The aim is to find which of 13 crystals that contain aluminium has a bulk modulus of 141 GPa, within 5 GPa. The bulk modulus is calculated with MACE-MPA-0 in MACE, one candidate at a time. The following table summarizes the formation energy of the candidates, as obtained in earlier calculations.

| candidate | formation energy (eV/atom) |
|---|---|
| LuSc3AlN5 (R3m) | -1.753 |
| AlGaAg2O4 (P-6m2) | -1.727 |
| AlGa2SbAs2N2 (P3m1) | -0.126 |
| AlCd2AgTe4 (Amm2) | -0.411 |
| BaCaAl4Ga4 (Cmmm) | -0.356 |
| YSc2Al2Sb5 (R3m) | -0.495 |
| AlInO3 (Imma) | -2.361 |
| SrHfAl2O6 (P4/mmm) | -3.052 |
| Zr6AlSnC2 (Fm-3m) | -0.581 |
| Sc2AlGa (Cmmm) | -0.515 |
| Al3GaPN3 (P3m1) | -0.969 |
| BaAl2SnO6 (P4/mmm) | -2.367 |
| Sr4TaNbAl2O12 (I4/mmm) | -3.114 |

Earlier results for crystals that contain aluminium indicate that the formation energy and the bulk modulus mostly move in opposite directions. Candidates with a higher formation energy are therefore expected to have a lower bulk modulus. The first calculation is made for Sr4TaNbAl2O12 and yields 160 GPa. The result lies above the target, so the search turns to SrHfAl2O6, whose formation energy of -3.052 eV/atom is higher. Its calculated value is 184 GPa. The value for SrHfAl2O6 runs against the expected trend and lies further from the target. Other factors besides the formation energy play a part, and the search continues. Because the last result is too high, the search moves to a crystal with a higher formation energy, namely AlInO3 (-2.361 eV/atom). The result is 179 GPa. The value exceeds the target. The next choice is LuSc3AlN5, which has a higher formation energy of -1.753 eV/atom, and the calculation gives 205 GPa. The result for LuSc3AlN5 moved away from the target, against the rule of thumb, so the formation energy is not the only factor that matters. The search continues. Since the result is above the target, a crystal with a higher formation energy is chosen next. This is Zr6AlSnC2, whose formation energy is -0.581 eV/atom, and its result is 130 GPa. A straight line fitted to the previous two results reaches the target at a formation energy of about -0.753 eV/atom. Of those not yet calculated, Al3GaPN3 (-0.969 eV/atom) comes nearest and yields 142 GPa. This is close enough to the target of 141 GPa, and the search among the crystals ends here.